Density of ZrHf2Ti2N5 (R-3m) as a function of strain along [0001] under uniaxial stress

This section determines the strain along [0001] under uniaxial stress at which ZrHf2Ti2N5 (R-3m) has a density of 9.273 g/cm³, within 0.006 g/cm³, using PBE in VASP. At present, runs can be set up at -1.5, -0.75, 0, +0.75 and +1.5 % only.

With the first setting, 0 %, the value is 9.290 g/cm³. It is known that stretching a crystal usually lowers its density. As the current value is too high, the next setting is +1.5 %, and it gives 9.231 g/cm³.

Drawing a straight line through the last two results puts the target near +0.43 %, so the next run is at +0.75 %. It gives 9.261 g/cm³. The search ends without a match. Between 0 % and +0.75 %, which are neighbours among the available settings, the target of 9.273 g/cm³ is bracketed, yet both results miss the tolerance. The nearer one belongs to +0.75 % (9.261 g/cm³), and linear interpolation puts the target at about +0.44 %.